Finding the isotropic strain at which Nb (bcc) reaches a target shortest interatomic distance

The aim of this search is to find the isotropic strain at which the shortest interatomic distance of Nb (bcc) reaches 2.747 Å, within 0.006 Å. Each setting is checked by a calculation with PBEsol in the unnamed plane-wave code. The available settings are -3, -2.5, -2, -1.5, -1, -0.5, 0, +0.5, +1, +1.5, +2, +2.5 and +3 %, and runs at any other setting are not possible.

Starting at -1 %, the workflow obtains 2.806 Å.

The latest result is too high. The next setting is taken from the side indicated by the fact that stretching the lattice lengthens the bonds, so the search proceeds to -1.5 %, where the value is 2.792 Å.

Following a straight line through the previous two runs, the target should lie near -3.11 %. The nearest setting that can be used is -3 %, and it yields 2.749 Å.

The value is close enough to the target, and the workflow ends the search at this point.